Among 13 crystals that contain oxygen, we look for one with an elastic constant C11 of 117.03 GPa, within 5.00 GPa. Each candidate is calculated in turn with PBE in the unnamed code.

Known from earlier work, the formation energy of each candidate is shown below.

```
candidate             structure  formation energy (eV/atom)
HfTiPb2O6                  P4mm                       −2.40
CaNbO3         cubic perovskite                       −2.72
CaLaBi2O6                 Fm-3m                       −1.59
ZnIn2GeO6                 P-6m2                       −1.40
Al3BiO6                      R3                       −2.39
TaNbAl2Pb4O12            I4/mmm                       −2.14
TiGeO3         cubic perovskite                       −1.98
Sr2ZrRuO6                P4/mmm                       −2.48
Zn2AlGaIn2O8                R3m                       −1.81
TiAu2MoO6                P4/mmm                       −1.25
Ag2O                  CdI2 type                        0.04
Ti2ZnGeO6                    R3                       −2.24
GaInO3                      R32                       −1.62
```

Among crystals that contain oxygen, a higher formation energy has mostly gone with a lower elastic constant C11 in earlier results, and the search uses this.

The first candidate is Ti2ZnGeO6, with an elastic constant C11 of 235.75 GPa. Since the value exceeds the target, TiAu2MoO6 follows, with a higher formation energy of −1.25 eV/atom. It yields 310.00 GPa. The calculation for TiAu2MoO6 moved away from the target. The formation energy is therefore not the only guide, but the search goes on. Since the value exceeds the target, Ag2O follows, with a higher formation energy of 0.04 eV/atom. It yields 113.61 GPa. With a value this close to the target of 117.03 GPa, this crystal is the answer, found after three runs.